Here the task is to tune the pressure until the bulk modulus of NaI (rock salt) is 15.1 GPa, within 0.5 GPa. The runs are done with PET-OMAD-S in UPET 0.3.1. The settings you can choose from are 0, 0.5, 1, 1.5 and 2 GPa, and nothing in between can be run.

At 1 GPa, the first calculation gives 20.6 GPa. Too high so far. Since one run says nothing about the direction, we add a run at 1.5 GPa. It gives 23.2 GPa.

The linear estimate from the last two runs is about -0.06 GPa. Of the available settings, 0 GPa is nearest. It gives 15.4 GPa. This lies within the tolerance of the target, so no further runs are needed.